For MnFeCo4Ni2 (P3m1), the biaxial strain in the (0001) plane is sought at which the volume per atom comes to 11.038 Å³ within 0.040 Å³. The runs use PET-OMat-S in UPET. Calculations are available only at the following settings: -2, -1, 0, +1 and +2 %.

The first run, at 0 %, gives 10.906 Å³. The result is too low, and because stretching a crystal usually gives it more volume, the next setting is +1 %. It yields 11.063 Å³. With this value inside the tolerance, the search is complete after two runs.